## ZnS (P3m1): biaxial strain in the (0001) plane required for a given density

For ZnS (P3m1), the density is to be brought to 4.00 g/cm³, within 0.01 g/cm³, by choice of biaxial strain in the (0001) plane. Each run is a calculation with MACE-MPA-0 in MACE. The calculations are restricted to the settings -3.6, -2.4, -1.2 and 0 %.

Starting at −2.4 % gives 4.14 g/cm³. The value so far is too high. Since stretching a crystal usually lowers its density, the next run uses 0 %. It gives 4.00 g/cm³. The tolerance is met, so no further run is needed.